### AuPdSn8 (C222): locating the biaxial strain in the (010) plane that yields a chosen strain normal to the plane

The question is at which biaxial strain in the (010) plane the strain normal to the plane of AuPdSn8 (C222) reaches -0.87 %, within 0.20 %. Calculations with PBEsol in GPAW 26.7.0 are used to answer it. It should be recorded that runs were possible at -1.6, -0.8, +0.8 and +1.6 % and at no other settings.

The first run, at +1.6 %, gave -1.46 %. The present result is too low, and because a crystal that is stretched in a plane usually gets thinner across it, the appropriate side of the range is clear. The next run, at +0.8 %, returned -0.78 %. This result falls within the accepted tolerance around the target of -0.87 %. No further setting was tested.